This protocol describes a search through 10 films that contain aluminium for a band gap of 1.707 eV, within 0.100 eV. The candidates are calculated one by one with Quantum ESPRESSO 7.5 at the PBE level.

For each candidate, the mean nearest-neighbour distance is known from previous calculations, as listed here.

| candidate | crystal structure | film | mean nearest-neighbour distance (Å) |
|---|---|---|---|
| NbAlRu2(110) | Heusler | 6.6 Å | 2.61 |
| Ti2Al3Ir(010) | – | 12 Å, Ir at the surface | 2.69 |
| AlP(10-10) | wurtzite | 16.8 Å | 2.35 |
| LaAl2BiO6(100) | I-42m | 8.1 Å | 1.98 |
| AlN(10-10) | P6_3/mmc | 11.5 Å | 1.90 |
| Al2Ga2InAs5(010) | Cm | 4.1 Å | 2.45 |
| TaAlO4(010) | Pbcn | 5.7 Å | 1.81 |
| Zr3Al(111) | Cu3Au type | 5.1 Å | 2.93 |
| TaAl2Ni(100) | I-4m2 | 7.6 Å | 2.54 |
| AlBiO3(11-20) | R3c | 10.8 Å | 1.94 |

For films that contain aluminium, earlier results indicate that the band gap is mostly smaller when the mean nearest-neighbour distance is larger. The next candidate is chosen with this in mind.

We begin with TaAlO4(010). Result: 4.445 eV. Since we are above the target, we move to a larger mean nearest-neighbour distance. TaAl2Ni(100), at 2.54 Å, gives 0.000 eV. A straight line through the two latest points gives a mean nearest-neighbour distance of about 2.26 Å. The nearest candidate left is AlP(10-10) (2.35 Å), which gives 1.817 eV. Joining the two latest results by a straight line, we expect the target near a mean nearest-neighbour distance of 2.36 Å. We take Al2Ga2InAs5(010), whose mean nearest-neighbour distance of 2.45 Å is nearest, and obtain 1.735 eV. This value matches the target of 1.707 eV, so the crystal is the one sought, and we stop here.